Finding the pressure that gives ZrMn4Al8 (I4/mmm) the wanted lattice parameter c

Using PBEsol in VASP 6.6.1, I search for the pressure at which the lattice parameter c of ZrMn4Al8 (I4/mmm) equals 4.7848 Å, within 0.0040 Å. For this question, I am limited to 0, 2, 4, 6 and 8 GPa.

At 0 GPa the calculation gives 4.8548 Å.

My result is too high at this point. Since pressure usually shortens the lattice parameters, the next setting should be 4 GPa. It gives 4.8144 Å.

The linear estimate from the last two runs puts the target at about 6.9 GPa. The nearest setting I can use is 6 GPa, and there I get 4.7957 Å.

A linear estimate based on the last two runs gives about 7.2 GPa. Since 8 GPa is the nearest setting available, I run it and find 4.7782 Å.

No setting meets the tolerance. The target of 4.7848 Å lies between the results for 6 GPa and 8 GPa, which are neighbours, but neither is close enough. The closest is 8 GPa, with 4.7782 Å. A straight line between the two results reaches the target at about 7.2 GPa.